Candidates come from a set of 12 crystals that contain tungsten, and PBE+D3(BJ) calculations in VASP 6.6.1 give the formation energy of each in turn until one reaches -0.2077 eV/atom, within 0.0300 eV/atom.

Earlier calculations give the volume per atom of each candidate, as listed below.

```
candidate   structure  volume per atom (Å³)
ReWMo2S8         P3m1                 17.22
NbWTe2S2          R3m                 20.88
TiWSe4          P-6m2                 20.41
NbWMo2Se8        Pmm2                 20.04
PtWS4            C2/m                 18.24
Nb2W2Se7S        P3m1                 20.15
Au2WS4          P-42m                 24.01
Ta3WSeS7         P3m1                 18.82
WSeS             C2/m                 18.69
TiWSe2S2           Cm                 18.90
TiW3Te3Se5         Pm                 21.58
ReWTe2S2         P3m1                 20.15
```

The choice follows a trend in earlier results for crystals that contain tungsten: where the volume per atom is larger, the formation energy is mostly higher as well. We start with ReWMo2S8, which gives -0.8302 eV/atom. This is too low, so the next candidate has a larger volume per atom: TiW3Te3Se5, at 21.58 Å³. It gives -0.4516 eV/atom. Since the value is too low, the next choice is Au2WS4, with a larger volume per atom of 24.01 Å³. The calculation returns -0.2139 eV/atom. That identifies the crystal in question, which ends the search after three runs.